Which of 15 crystals that contain gallium has a band gap of 3.383 eV, within 0.100 eV? We calculate the band gap for one candidate at a time with PBEsol in GPAW 26.7.0. A relaxation with PBE precedes these calculations and supplies the crystal structures. The mean atomic mass of each candidate is already known and appears in the table below.

```
candidate	mean atomic mass (u)
TaNbGa6 (Cmmm)	86.5
GaIn2N3 (Cmc2_1)	56.9
Zn4GaNi5 (P4/m)	62.5
GaIn2As3 (Imm2)	87.4
AlGa2P3 (C222)	43.2
ScAlGa2O6 (Cm)	30.7
V3Ga (Pm-3n)	55.6
Ga2InP3 (R3)	57.9
CaLaGaO4 (I4mm)	44.7
Ga2AuPb2 (Aea2)	150.2
Zr2GaFe3 (P6_3/mmc)	70.0
GaTlSe2 (I222)	108.0
GaAl3N4 (Pm)	25.8
Sc3GaO6 (Cm)	30.1
Ga5In3As4N4 (P3m1)	65.5
```

Among crystals that contain gallium, a higher mean atomic mass mostly goes with a smaller band gap, according to earlier results. The search uses this to choose among the candidates.

First, we calculate TaNbGa6 and obtain 0.000 eV. Too low, so we turn to GaAl3N4, whose mean atomic mass of 25.8 u is lower. It gives 3.369 eV. The search therefore ends with this crystal as the one sought.